For MgTe (zinc blende) we search for the shear strain between [001] and [110] that gives a minimum direct gap of 3.009 eV within 0.010 eV. Each run is an HSE06 calculation in the unnamed code. Keep in mind that the geometries were taken from an r2SCAN relaxation done beforehand. Runs are possible only at 0, +2.25, +4.5 and +6.75 %.

At 0 % the result is 3.277 eV.

With the first run at an end of the range and its value too high, there is just one side left to search. Next in line is +2.25 %, giving 3.202 eV.

A straight line through the last two runs reaches the target at about +8.0 %. The nearest setting we can use is +6.75 %, and it gives 3.011 eV.

This is close enough. The answer is +6.75 %, with 3.011 eV.